Search among crystals that contain aluminium for a crystal with the wanted maximum zone-centre phonon frequency without LO shift

Among 14 crystals that contain aluminium, we look for one whose maximum zone-centre phonon frequency without LO shift equals 614.7 cm⁻¹, within 10.0 cm⁻¹, calculating one candidate after another with PET-MAD-S 1.6 in UPET. For all candidates, the mean atomic mass is available beforehand, as listed below.

| candidate | structure | mean atomic mass (u) |
|---|---|---|
| Al5Sb3As2 | I-4m2 | 65.0 |
| LiY6Al | P-6m2 | 70.9 |
| AlRu3 | Immm | 82.5 |
| Y2ScAlN4 | P2/m | 38.2 |
| Na2AlCoO4 | C2/m | 24.5 |
| NaZrAl4 | Pm | 37.0 |
| TiAlWC | P-6m2 | 67.7 |
| TiAl6Ru3 | Amm2 | 51.3 |
| Ti2TaAl10W3 | P4mm | 68.6 |
| NbAl2Ir | P4/mmm | 84.8 |
| AlIn3SbAs3 | Pmm2 | 89.7 |
| AlGaAg2Se4 | I-4 | 78.5 |
| Al2Ga4As3N3 | P3m1 | 50.0 |
| Li6AlPb5 | P3m1 | 92.1 |

The choice follows a trend in earlier results for crystals that contain aluminium: where the mean atomic mass is higher, the maximum zone-centre phonon frequency without LO shift is mostly lower.

1. First, we calculate NaZrAl4 and obtain 340.3 cm⁻¹.
2. This is too low, so the next candidate has a lower mean atomic mass: Na2AlCoO4, at 24.5 u. It gives 617.5 cm⁻¹.

With this result, the crystal matches the target, and the search finishes.